# Matching a set minimum direct gap within a group of crystals that contain boron

Goal: a minimum direct gap of 7.6 eV ± 0.2 eV among 15 crystals that contain boron. Candidates are calculated one by one (r2SCAN+rVV10, VASP 6.6.1).

Known volumes per atom of the candidates, from earlier calculations:

\begin{tabular}{lrr}
\hline
candidate & structure & volume per atom (Å³) \\
\hline
In5BN6 & R3 & 13.4 \\
Al2B4As3N3 & Amm2 & 15.2 \\
BSb & P-6m2 & 23.3 \\
InB2PN2 & I-4m2 & 10.8 \\
InBAsN & Amm2 & 19.4 \\
AlB2N3 & Fmm2 & 10.0 \\
B2O3 & P3\_121 & 8.8 \\
ScBN2 & Pmm2 & 10.3 \\
AlBN2 & Cmm2 & 11.6 \\
Al3B4N7 & Cm & 10.7 \\
AlB2SbN2 & Cm & 15.8 \\
BP & R3m & 16.4 \\
GaB2N3 & C2/m & 10.4 \\
B6AsN5 & R32 & 10.6 \\
B2Te3 & R-3c & 27.3 \\
\hline
\end{tabular}

The choice is guided by earlier results for crystals that contain boron: a larger volume per atom mostly means a smaller minimum direct gap.

1. In5BN6 comes first and yields 0.5 eV.
2. Below the target, so a smaller volume per atom is needed: B2O3, at 8.8 Å³, gives 7.7 eV.

B2O3 gives 7.7 eV and meets the target. Total: two runs.